This section searches 9 crystals that contain aluminium for a band gap of 1.9 eV within 0.1 eV. Each candidate is calculated in turn with PBEsol in SIESTA. Before these calculations, the crystal structures are relaxed with PBE. We start from the known mean atomic mass of the candidates, listed below.

```
candidate	mean atomic mass (u)
Al2GaInP4 (Cm)	45.30
SrAl4PbTe8 (P422)	101.68
La3YAl4O12 (Im-3m)	40.28
AlInO3 (Cm)	37.96
Al2Cu2TeSe3 (C2)	68.20
AlIn2As2N (Imm2)	70.08
AlCu3 (Cu3Au type)	54.41
YAl3Ga2N6 (P3m1)	32.78
LaAlGe (I4_1md)	79.51
```

For crystals that contain aluminium, earlier results link a higher mean atomic mass to a mostly smaller band gap, and the search relies on this link.

We begin with YAl3Ga2N6, which gives 2.1 eV. To bring the result down, we take a crystal with a higher mean atomic mass, namely AlInO3 at 37.96 u. Its result is 1.8 eV. With this value within the tolerance, the search has found its crystal after two runs.